Aim of this series: pick out, from 11 crystals of space group I4/mcm, a crystal with a maximum zone-centre phonon frequency without LO shift of 372 cm⁻¹ within 20 cm⁻¹, calculating one candidate at a time with PET-OMat-S in UPET. The volume per atom of each candidate was already known from earlier calculations:

| candidate | volume per atom (Å³) |
|---|---|
| NaGaS2 | 20.80 |
| Fe5GeB2 | 10.12 |
| AgAuI2 | 28.53 |
| Fe5SnB2 | 11.42 |
| RuSn2 | 20.09 |
| Zr2Ni | 18.45 |
| Th2Cu | 25.70 |
| MnZnO3 | 10.01 |
| Ti2Ni | 14.78 |
| Hf2Ni | 17.85 |
| Zr2Fe | 18.74 |

Earlier results for crystals of space group I4/mcm showed that those with a larger volume per atom mostly had a lower maximum zone-centre phonon frequency without LO shift. This guided the choice of candidates. First candidate: MnZnO3. Its maximum zone-centre phonon frequency without LO shift came out as 795 cm⁻¹. To bring the value down toward the target, a larger volume per atom was tried: NaGaS2, at 20.80 Å³, which gave 374 cm⁻¹. The value fell within the tolerance, so the search ended with this crystal.